Searching among crystals of space group R3m for a chosen transverse speed of sound

The task is to find, among 13 crystals of space group R3m, one with a transverse speed of sound of 1.983 km/s, give or take 0.090 km/s. Candidates are calculated one by one with MACE-MPA-0 in MACE. Earlier calculations already give the volume per atom of each candidate, as the table below shows.

| candidate | volume per atom (Å³) |
|---|---|
| ZnAl3GaCdO8 | 10.549 |
| Co2Ni2RuSi10 | 13.537 |
| In4BiSbP2 | 31.964 |
| GaInSbAs | 30.179 |
| Hf2NbCr2N5 | 10.380 |
| AlGaPN | 15.892 |
| ZrTi2NbN4 | 10.574 |
| YVNi2Sn2 | 19.482 |
| SiPb3 | 35.790 |
| CaHfO2 | 16.790 |
| ZrHf2SnO8 | 11.098 |
| Ta2Co9Mo | 11.964 |
| MgCdO2 | 14.517 |

Previous results for crystals of space group R3m suggest a useful rule: where the volume per atom is larger, the transverse speed of sound is mostly lower. The search makes use of this. The first candidate is Co2Ni2RuSi10, with a transverse speed of sound of 2.965 km/s. Since the value is above the target, a crystal with a larger volume per atom comes next. YVNi2Sn2, whose volume per atom is 19.482 Å³, yields 2.267 km/s. Too high, so we turn to a larger volume per atom, choosing GaInSbAs (30.179 Å³), which gives 2.046 km/s. With that result, the search has found its crystal, after three runs.